At which biaxial strain in the (0001) plane does the volume per atom of Mg4TeSeS2 (P3m1) reach 26.6 Å³, within 0.1 Å³? We answer this with PBE calculations in Quantum ESPRESSO. Runs are only possible at the settings -4.5, -3, -1.5 and 0 %.

Starting at −1.5 %, the result is 26.1 Å³. So far the result is too low. It is known that stretching a crystal usually gives it more volume, so 0 % is the next setting to try. It gives 26.6 Å³. That is close enough to the target of 26.6 Å³, and no further runs are needed.